Among 11 films with (100) faces, a crystal with a work function of 5.7 eV, to within 0.1 eV, was sought. Candidates were calculated one after another with WC, using SIESTA.

The table below gives the mean nearest-neighbour distance of every candidate, as known from previous calculations.

```
candidate          crystal structure                     film  mean nearest-neighbour distance (Å)
Zn3Hg3Br2F10(100)                  –  10 Å, Br at the surface                                2.117
AgPd2Sn(100)                       –   7 Å, Pd at the surface                                2.792
In5Bi3As2(100)                     –  12 Å, As at the surface                                2.900
WO2(100)                      rutile                   10.0 Å                                1.934
NbW(100)                        Cmmm                    8.0 Å                                2.678
TiWO4(100)                      Pmma                    3.9 Å                                1.857
NiSi2P3(100)                    Imm2                    3.5 Å                                2.238
PdS2(100)                       Pbca                    8.3 Å                                2.159
NbSiAs(100)                        –  10 Å, As at the surface                                2.579
Al2CoNi(100)                    P2_1                   13.7 Å                                2.382
In5Bi3P2(100)                      –   12 Å, P at the surface                                2.828
```

In earlier results for films with (100) faces, crystals whose mean nearest-neighbour distance was larger mostly had a smaller work function. Candidates were chosen with this in mind.

The first candidate was In5Bi3As2(100), whose work function came out as 4.1 eV. To raise the result, a candidate with a smaller mean nearest-neighbour distance was selected, namely PdS2(100) (2.159 Å). It gave 5.3 eV. A linear estimate based on the last two results gave a mean nearest-neighbour distance of about 1.912 Å. The candidate WO2(100), with 1.934 Å, was closest and resulted in 5.8 eV. This crystal matched the target of 5.7 eV, and the search ended after three runs.